## Searching among point defects in crystals that contain nitrogen for a given defect formation energy

In this exercise we look among 13 point defects in crystals that contain nitrogen for one with a defect formation energy of -1.23 eV, within 0.30 eV. The defect formation energy is calculated for one candidate at a time with PBE in the unnamed code. For every candidate the maximum shift of a host atom is known from earlier calculations, and the table below summarises these values.

```
candidate    crystal structure                                             defect  max. shift of a host atom (Å)
TiNb3N4                  P-6m2         Nb vacancy (site 2 of 2), cell of 31 atoms                          0.222
Y2Sc3N5                 I4/mmm         Sc vacancy (site 2 of 2), cell of 49 atoms                          0.289
Si3Ge3N8                    Pm         Si vacancy (site 1 of 3), cell of 27 atoms                          0.866
ZrHf6TiC2N6                 Pm          C vacancy (site 1 of 2), cell of 31 atoms                          0.066
InAlN2                      Cm         In vacancy (site 3 of 3), cell of 35 atoms                          0.227
Y2AlGa2InN6                 P1          N vacancy (site 6 of 6), cell of 35 atoms                          0.279
LiSiNO                  Pca2_1                   O interstitial, cell of 33 atoms                          0.436
Ta3Nb2VN6                   P3         Nb vacancy (3-fold site), cell of 35 atoms                          0.036
Ge5SnN8                     Pm          N vacancy (site 4 of 8), cell of 27 atoms                          0.084
TaMoN2                   P-3m1  Ta-on-Mo antisite (site 1 of 2), cell of 32 atoms                          0.023
Sc5In2N7                  C2/m         Sc vacancy (site 2 of 3), cell of 41 atoms                          0.167
Al5GaN6                     Cm                  Ga interstitial, cell of 37 atoms                          0.815
Si2N2O                  Cmc2_1                        O vacancy, cell of 39 atoms                          0.250
```

For point defects in crystals that contain nitrogen, earlier results suggest that a larger maximum shift of a host atom mostly goes with a higher defect formation energy. This trend helps us decide which candidate to try next.

We start with the O interstitial in LiSiNO, whose defect formation energy comes out as 1.44 eV.

Too high. A crystal with a smaller maximum shift of a host atom should bring us closer, so we try the In vacancy in InAlN2 with 0.227 Å, which gives 5.47 eV.

Contrary to the rule of thumb, the In vacancy in InAlN2 takes us further from the target. Clearly the maximum shift of a host atom does not decide everything, and the search goes on. Since we are above the target, the next candidate should have a smaller maximum shift of a host atom. We choose the Ta-on-Mo antisite in TaMoN2, whose maximum shift of a host atom is 0.023 Å, and get -1.05 eV.

This is the crystal we wanted, found after three runs.